A target volume per atom of 15.98 Å³ for Ta4GeC3 (P-43m), within 0.01 Å³, is approached by varying the strain along [001] under uniaxial stress, with each run computed using PET-OMAD-S in UPET. The accessible settings were limited to 0, +0.5, +1 and +1.5 %, and no intermediate values were considered.

The first run, at 0 %, gives 15.89 Å³. Because stretching a crystal usually gives it more volume and the current value was too low, +1 % was chosen for the next run, giving 15.94 Å³. A straight line through the last two runs reaches the target at about +1.80 %. The nearest available setting, +1.5 %, gives 15.98 Å³. The result falls within the tolerance, and the search was terminated at this point.